This search goes through 9 crystals of three elements to find a minimum direct gap of 1.2 eV within 0.1 eV. The calculations use mTASK in VASP 6.6.1, one candidate at a time. All crystal structures had previously been relaxed using r2SCAN.

For all candidates, the mean atomic mass is known in advance, as listed below.

```json
[
  {"candidate": "SrBi2O6", "structure": "P-31m", "mean atomic mass (u)": 67},
  {"candidate": "Mg5SeS4", "structure": "C2/m", "mean atomic mass (u)": 33},
  {"candidate": "MgZnO2", "structure": "R3m", "mean atomic mass (u)": 30},
  {"candidate": "ZnGeAs2", "structure": "I-42d", "mean atomic mass (u)": 72},
  {"candidate": "V2MoO8", "structure": "Cmm2", "mean atomic mass (u)": 30},
  {"candidate": "IrSbS", "structure": "P2_13", "mean atomic mass (u)": 115},
  {"candidate": "MgZnS2", "structure": "R3m", "mean atomic mass (u)": 38},
  {"candidate": "Al3Ga2As5", "structure": "I-4m2", "mean atomic mass (u)": 60},
  {"candidate": "Al2SeS2", "structure": "Imm2", "mean atomic mass (u)": 39}
]
```

For crystals of three elements, earlier results link the mean atomic mass to the minimum direct gap. Those with a higher mean atomic mass mostly have a smaller minimum direct gap. The search makes use of this trend. Candidate 1 is Al2SeS2. Its minimum direct gap is 2.8 eV. The value lies above the target. The next choice is ZnGeAs2, with a higher mean atomic mass of 72 u. It gives 1.1 eV. The result agrees with the target of 1.2 eV within the tolerance. This crystal is the one looked for.